We search 8 crystals of three elements for one with a maximum zone-centre phonon frequency without LO shift of 213 cm⁻¹ (to within 20 cm⁻¹), calculating candidates one by one with PBEsol in VASP 6.6.1. We start from the mean nearest-neighbour distance of the candidates, as found in earlier calculations.

```
candidate,structure,mean nearest-neighbour distance (Å)
Fe2AsI,P-6m2,2.4229
NbRhSi,half-Heusler,2.5305
HfTiO4,I4_1md,1.9646
ZrMoN,P3m1,2.1482
GaInTe3,P6_3/mmc,2.8048
Hf3TiO8,P-43m,1.9883
AlGa4Sb5,R3m,2.6485
CoAgSn2,P-3m1,2.6040
```

Earlier results for crystals of three elements show that those with a larger mean nearest-neighbour distance mostly have a lower maximum zone-centre phonon frequency without LO shift, which guides our choice among them. Our first calculation, for NbRhSi, yields 294 cm⁻¹. The result is above the target. Next is AlGa4Sb5, with a larger mean nearest-neighbour distance of 2.6485 Å, giving 322 cm⁻¹. The result for AlGa4Sb5 breaks the rule of thumb, a reminder that the mean nearest-neighbour distance is not the only factor. The search continues. To bring the value down, the search moves to a larger mean nearest-neighbour distance and takes GaInTe3 (2.8048 Å), which gives 210 cm⁻¹. This crystal is the one we were looking for, and the search ends here after three runs.